We have 13 films with (001) faces and want one whose net spin moment per atom is 1.30 μB, plus or minus 0.04 μB. One candidate at a time, we calculate it with WC in GPAW 26.7.0. Before these calculations, the crystal structures had already been relaxed with PBEsol.

Each candidate's density of states near the Fermi level is already known from earlier calculations, and the table shows them.

| candidate | crystal structure | film | DOS within 0.2 eV of the Fermi level (states/eV per atom) |
|---|---|---|---|
| MnSi(001) | P2_13 | 6.7 Å | 0.594 |
| FeGe(001) | P2_13 | 11.5 Å | 0.976 |
| Fe2Si(001) | I4/mmm | 17.6 Å | 0.901 |
| AlInCo4Cu2(001) | – | 8 Å, In at the surface | 0.976 |
| FeB(001) | Pnma | 4.0 Å | 0.412 |
| AlCo2Cu(001) | – | 8 Å, Al at the surface | 1.026 |
| Co3CuPd(001) | – | 8 Å, Cu at the surface | 1.121 |
| Co3Pd2(001) | – | 8 Å, Pd at the surface | 1.156 |
| Co(001) | fcc | 5.2 Å | 1.452 |
| V4GaS8(001) | F-43m | 14.4 Å | 0.562 |
| Co3NiPd(001) | – | 8 Å, Ni at the surface | 1.336 |
| Co3AgPd(001) | – | 8 Å, Ag at the surface | 1.096 |
| CoNi2H3(001) | – | 11 Å, Co at the surface | 0.713 |

The choice is guided by earlier results for films with (001) faces, in which a higher density of states near the Fermi level mostly came with a larger net spin moment per atom.

Let's begin with V4GaS8(001). Its net spin moment per atom is 0.25 μB. The result is below the target, so we pick a crystal with a higher density of states near the Fermi level, namely Co3NiPd(001) at 1.336 states/eV per atom, and get 1.30 μB. So this crystal is the match, and the search ends after two runs.